This search asks which pressure gives MnS (NiAs type) a maximum atomic spin moment of 3.8 μB, within 0.1 μB. The calculations are done with PBEsol in GPAW. All calculations start from structures relaxed earlier with PBE. Runs can be done at 0, 5, 10, 15 and 20 GPa, but not at any setting in between or beyond.

We start at 15 GPa and get 2.3 μB. That is too low, and one run does not show which way to go, so a second run is made at 10 GPa. It gives 2.6 μB. The change helped, just not enough, so we push on to 5 GPa. The result there is 3.3 μB. A straight line through the last two runs reaches the target at about 1.4 GPa. The nearest available setting is 0 GPa, which gives 3.8 μB. This lies within the tolerance, and we stop here after four runs.

The table below lists every run described above, in the order in which they were made.

| pressure (GPa) | max. spin moment of an atom (μB) |
|---|---|
| 15 | 2.3 |
| 10 | 2.6 |
| 5 | 3.3 |
| 0 | 3.8 |